This page records a search for the pressure that brings the change in volume per atom of Pd2Ge (P6_3/mmc) to -3.1 % (tolerance 0.2 %), using PET-OMat-S in UPET 0.3.1. Runs are possible at 2.5, 5, 7.5 and 10 GPa and at no other settings.

The first run, at 2.5 GPa, gives -1.6 %.

The next run uses 7.5 GPa and gives -4.4 %. I chose it because the first run, made at the extreme setting, gave a result that was too high, so only settings on one side were left.

A straight line through the last two runs reaches the target at about 5.2 GPa. The nearest setting available is 5 GPa, which gives -3.1 %.

This meets the target of -3.1 % within the tolerance, and I stopped after three runs.